Screening crystals of space group R-3m for a target Fermi velocity

The question is which of 10 crystals of space group R-3m reaches a Fermi velocity of 7.1 ×10⁵ m/s within 0.4 ×10⁵ m/s. Calculations with PBE in VASP address one candidate at a time.

For each candidate the mean atomic mass is known in advance:

```
candidate  mean atomic mass (u)
NaTiS2                    33.74
NbMoN2                    54.22
Cu2SO                     43.79
AlPb                     117.09
AlAu                     111.98
EuZnSe2                   93.82
InPb                     161.01
GaPb                     138.46
GaCuTe2                   97.12
TiV                       49.40
```

The choice relies on earlier results for crystals of space group R-3m: where the mean atomic mass is higher, the Fermi velocity is mostly higher.

The first candidate is NaTiS2, with a Fermi velocity of 2.5 ×10⁵ m/s. Below target. GaCuTe2, whose mean atomic mass is higher at 97.12 u, gives 6.9 ×10⁵ m/s. GaCuTe2 meets the target of 7.1 ×10⁵ m/s with 6.9 ×10⁵ m/s, after two runs.